The question addressed here is what shear strain between [001] and [100] gives TaPb2BiO6 (Amm2) a band gap of 1.40 eV, allowing a deviation of 0.01 eV. It is answered by calculations with LDA in the unnamed code. The available settings are limited to 0, +1.12, +2.25 and +3.38 %.

The search begins at 0 %, where the result is 1.30 eV. With the first run at the outermost setting and its value too low, only settings on the opposite side are left to consider. The next run, at +1.12 %, gives 1.32 eV.

The previous step approached the target without reaching it. A run further along, at +3.38 %, gives 1.40 eV. The result is within the tolerance, so no further runs are needed. The search required three runs in total.

All of the runs discussed so far are collected in the table below, in chronological order.

```
strain (%),band gap (eV)
0,1.30
1.12,1.32
3.38,1.40
```